## Searching crystals that contain sulfur for a wanted effective electron mass

Which crystal should we pick? The candidates are 11 crystals that contain sulfur. The goal is an effective electron mass of 0.26 mₑ, within 0.01 mₑ. We compute the effective electron mass of each candidate separately, with PW91 in GPAW 26.7.0. Keep in mind where the structures come from. They were relaxed earlier with PBEsol. Earlier calculations give the band gap of each candidate. They are listed below.

```
candidate   structure  band gap (eV)
ZnS            P6_3mc           2.23
Al2CdS4           I-4           2.92
AlGaCdS4          I-4           2.51
AlGaIn2S6       P-6m2           0.38
SrS         rock salt           2.43
Ge2SeS3            C2           2.04
Mg4TeS3          P3m1           1.19
Zn2Cd2SeS3         Cm           1.14
ZnHgS2           P3m1           0.45
BeCd3Se2S2       P3m1           0.92
Zn2Cd2Se3S       Fmm2           0.91
```

For crystals that contain sulfur, past results show a trend. When the band gap is larger, the effective electron mass is mostly larger as well. We let this guide the search. Candidate one is ZnHgS2, with a result of 0.07 mₑ. To bring the value up, the next candidate has a larger band gap: Mg4TeS3 (1.19 eV). The result is 0.23 mₑ. Since the value is too low, a crystal with a larger band gap is chosen next. This is Ge2SeS3, with 2.04 eV, and it gives 0.70 mₑ. The search is over, and it found no match. Keep in mind what the rule told us. The wanted band gap lies between 1.19 eV and 2.04 eV. Every untried candidate falls outside this range. For reference, Mg4TeS3 gave the closest result, 0.23 mₑ.